**Selecting from crystals of space group Cm on the basis of band gap**

To find which of 16 crystals of space group Cm reaches a band gap of 1.507 eV within 0.100 eV, calculations with PBE in Quantum ESPRESSO are made candidate by candidate. Before these calculations, the structures were relaxed with another method, PBEsol. Listed below is the mean atomic mass of every candidate, which is known in advance.

```
candidate	mean atomic mass (u)
LuAlGa2O6	44
Ge2SeS	64
GaInAsP	73
AlGa2InO6	38
YGa5N6	43
Y2GaN3	48
W3Mo5N8	71
AlGa2N3	35
Nb3AsP2	69
Mn4AlPd2Bi	84
AlB3PN3	17
Ni3Sn2Bi2	119
HfTiN2O	54
Mo3Si3C5	39
Zr2Hf2NbN5	70
Ge2Sb2Te3Se2	103
```

For crystals of space group Cm, earlier results indicate that the band gap is mostly smaller where the mean atomic mass is higher. The search uses this as a guide.

To begin with, Ge2Sb2Te3Se2 is calculated and yields 0.000 eV. The value falls short, so the choice falls on a lower mean atomic mass: Ge2SeS (64 u) yields 0.262 eV. Next, because the value is too low, comes AlGa2N3, whose mean atomic mass of 35 u is lower. Its result is 2.598 eV. By a linear estimate from the last two results, the target corresponds to a mean atomic mass of about 49 u. The closest remaining candidate, Y2GaN3 at 48 u, gives 1.750 eV. Taking a straight line through the last two results, a mean atomic mass of about 52 u should meet the target. This makes HfTiN2O, at 54 u, the next choice, and it gives 1.561 eV. The crystal thus meets the target within the tolerance, and the search ended.